### Volume per atom of FeNi9Pt2 (P4/mmm) as a function of biaxial strain in the (110) plane

Calculations with CHGNet 0.3.0 in the chgnet package are used to determine the biaxial strain in the (110) plane at which FeNi9Pt2 (P4/mmm) has a volume per atom of 12.11 Å³, within 0.02 Å³. Runs can be carried out at 0, +1, +2 and +3 %, and at no other settings.

The first run, at 0 %, gives 11.74 Å³. As the result is too low and stretching a crystal usually gives it more volume, the search moves to +1 %. That run gives 11.85 Å³. The last two runs, joined by a straight line, point to roughly +3.4 %. Since +3 % is the nearest setting available, it is calculated next and gives 12.12 Å³. With this value inside the tolerance, no further runs are needed.